Problem: find a crystal among 12 gallium-doped crystals with a substitution energy of 0.841 eV, within 0.100 eV. Method: calculate the substitution energy with PBE in VASP 6.6.1, candidate by candidate.

We begin from earlier calculations, which give the following distance to the site's neighbours for the candidates.

```json
[
  {"candidate": "Sc2Al2InN5", "crystal structure": "R-3m", "defect": "Ga-doped, cell of 40 atoms", "mean distance to neighbours (Å)": 2.1583},
  {"candidate": "Mo3Si", "crystal structure": "Pm-3n", "defect": "Ga-doped, cell of 32 atoms", "mean distance to neighbours (Å)": 2.7684},
  {"candidate": "ZnHgS2", "crystal structure": "P3m1", "defect": "Ga-doped, cell of 36 atoms", "mean distance to neighbours (Å)": 2.4327},
  {"candidate": "HfTiSi2C4", "crystal structure": "P3m1", "defect": "Ga-doped, cell of 32 atoms", "mean distance to neighbours (Å)": 2.0876},
  {"candidate": "Ti2PdPtSi2", "crystal structure": "Pmn2_1", "defect": "Ga-doped, cell of 24 atoms", "mean distance to neighbours (Å)": 2.6385},
  {"candidate": "Sn3Se4S2", "crystal structure": "–", "defect": "Ga-doped, sheet, cell of 27 atoms", "mean distance to neighbours (Å)": 2.5991},
  {"candidate": "Ti6Sn2B", "crystal structure": "P-62m", "defect": "Ga-doped, cell of 27 atoms", "mean distance to neighbours (Å)": 2.7909},
  {"candidate": "Zr2SiSnO8", "crystal structure": "I-4m2", "defect": "Ga-doped, cell of 48 atoms", "mean distance to neighbours (Å)": 1.8519},
  {"candidate": "HfGeO4", "crystal structure": "P6_3mc", "defect": "Ga-doped, cell of 36 atoms", "mean distance to neighbours (Å)": 1.8359},
  {"candidate": "Ti4Al2CN", "crystal structure": "P-3m1", "defect": "Ga-doped, cell of 32 atoms", "mean distance to neighbours (Å)": 2.9426},
  {"candidate": "Pd4SiGe", "crystal structure": "P-6", "defect": "Ga-doped, cell of 36 atoms", "mean distance to neighbours (Å)": 2.6269},
  {"candidate": "SrMg2FeH8", "crystal structure": "P-3m1", "defect": "Ga-doped, cell of 36 atoms", "mean distance to neighbours (Å)": 1.7374}
]
```

Among gallium-doped crystals, a larger distance to the site's neighbours mostly goes with a lower substitution energy, according to earlier results. We use this to choose the next candidate.

The search starts with Ga-doped Zr2SiSnO8, which gives 5.271 eV. To bring the value down, we pick a crystal whose distance to the site's neighbours is larger: Ga-doped Ti4Al2CN, at 2.9426 Å. The result is -0.160 eV. The linear estimate from the last two results is a distance to the site's neighbours of about 2.7416 Å. Of the crystals left, Ga-doped Mo3Si, at 2.7684 Å, is nearest, and it gives 0.558 eV. A straight line through the last two results puts the target at a distance to the site's neighbours of about 2.6997 Å. Among the remaining candidates, Ga-doped Ti2PdPtSi2 comes nearest, with 2.6385 Å, and gives 0.900 eV. This crystal meets the target of 0.841 eV within the tolerance, so it is the one we wanted.